This section determines the biaxial strain in the (001) plane that brings the Fermi velocity of CoIr2Ru (C2/m) to 4.180 ×10⁵ m/s within 0.002 ×10⁵ m/s. The calculations use WC in FLEUR. We take the crystal structures from relaxations carried out beforehand with PBE. The setting must come from the list -1.6, -0.8, 0, +0.8 and +1.6 %, as these are the only values at which a run is possible.

A first calculation at +1.6 % returns 4.094 ×10⁵ m/s. The search begins at one end of the available settings. The result lies below the target, which points the search inward. The run with 0 % follows and gives 4.163 ×10⁵ m/s. The previous step moves toward the target but stops short of it. A run further on, at -1.6 %, returns 4.179 ×10⁵ m/s. This lies within the tolerance, and the search ends after three runs.